### The ionisation energy of films that contain oxygen and the choice of one crystal to match a target

We searched among 16 films that contain oxygen for one with an ionisation energy of 6.01 eV, within 0.10 eV, calculating the ionisation energy of one candidate at a time with PBE in VASP.

The mean nearest-neighbour distance of each candidate was already known from earlier calculations and is listed below.

```
candidate        crystal structure    film  mean nearest-neighbour distance (Å)
BaHgO2(11-20)                 R-3m   8.4 Å                               2.1425
NbCrO4(110)                 I4_1md   4.7 Å                               1.8677
ScZnInO4(11-20)                R3m   8.6 Å                               2.0105
KLaPdO3(100)                  C2/m  19.6 Å                               2.2291
NaSbO3(10-11)                  R-3  18.0 Å                               2.0620
ZnCdO2(010)                 Pmc2_1  12.1 Å                               2.0316
CdMoSnO6(11-20)               P312   8.0 Å                               1.9269
BiSbO4(010)                   Cmmm  14.9 Å                               2.0677
LaInO3(001)                   Pnma  11.5 Å                               2.2127
ScPO4(110)                I4_1/amd   9.4 Å                               1.6540
LaLuO3(010)                 P2_1/m   7.5 Å                               2.1796
Mg5ZnO6(100)                  C2/m  12.8 Å                               2.1186
LiMnAsO4(100)                  I-4  10.0 Å                               1.7891
ScInO3(10-10)             P6_3/mmc   9.0 Å                               2.0804
ScGaO3(100)                   Pnma   8.1 Å                               1.9484
ZrTiO4(001)                   P2_1  15.4 Å                               1.9796
```

Among films that contain oxygen, earlier results showed that the ionisation energy was mostly lower where the mean nearest-neighbour distance was larger. The search followed this trend. A first run was made for ZnCdO2(010), giving 5.52 eV. Since the value was below the target, the search moved to a smaller mean nearest-neighbour distance with ZrTiO4(001), at 1.9796 Å, which gave 4.25 eV. The result for ZrTiO4(001) moved away from the target, against the rule of thumb, so mean nearest-neighbour distance was not all that counted. The search went on. Since the value was below the target, the search moved to a smaller mean nearest-neighbour distance with LiMnAsO4(100), at 1.7891 Å, which gave 6.04 eV. This crystal met the target within the tolerance, and the search ended after three runs.